Our goal here: a transverse strain of 0.557 % for ScBiO3 (Pnma), within 0.100 %, by choosing the right strain along [100] under uniaxial stress. All runs are done with PBEsol in VASP 6.6.1. The settings we are able to run are -3, -1.5, +1.5 and +3 %, and no others.

Starting at +3 %, we obtain -0.911 %. A value that is too low has to be corrected, and because a crystal that is stretched in one direction usually shrinks across it, the correction means going to -1.5 %. That run gives 0.495 %. This is within the tolerance of the target, so the search stops here.